The aim is to find the biaxial strain in the (11-20) plane at which the in-plane stress of GaBP2 (P3m1) reaches 3.5 GPa, to within 0.4 GPa. This is determined from calculations with LDA in GPAW. Results can only be obtained for -1.6, -0.8, +0.8 and +1.6 %.

The initial calculation, at +1.6 %, returns 4.3 GPa.
At this stage the result is too high. It is known that more stretching needs more tensile stress, so the search moved to -0.8 %, which gave -2.0 GPa.
Since the target falls between the values at -0.8 % and +1.6 %, +0.8 % is tried next. It gives 2.2 GPa.
Neither +0.8 % nor +1.6 % gives a result within the tolerance, although the target, 3.5 GPa, lies between them. The closer of the pair is +1.6 %, at 4.3 GPa. Interpolating linearly between them gives an estimate of about +1.30 %.